The search looks for the strain along [010] under uniaxial stress that brings the volume per atom of Cr3Mo (Cmmm) to 12.420 Å³ within 0.010 Å³, using PBEsol calculations in VASP 6.6.1. The available settings are 0, +1, +2 and +3 %. Runs at other settings are not possible.

Starting at 0 %, the result is 12.299 Å³.
The value is too low, and stretching a crystal usually gives it more volume. The next setting is therefore +1 %, with a result of 12.349 Å³.
The linear estimate from the last two runs is about +2.4 %. The next run uses the nearest available setting, +2 %, and gives 12.398 Å³.
The direction was right but the step too short. Going further, to +3 %, gives 12.450 Å³.
The search ends without a match: the results for +2 % and +3 %, adjacent settings, lie on either side of 12.420 Å³, yet both miss the tolerance. +2 % comes closest, giving 12.398 Å³. Interpolating linearly between them gives about +2.4 %.

All runs from the steps above are collected here in the order of execution.

| strain (%) | volume per atom (Å³) |
|---|---|
| 0 | 12.299 |
| 1 | 12.349 |
| 2 | 12.398 |
| 3 | 12.450 |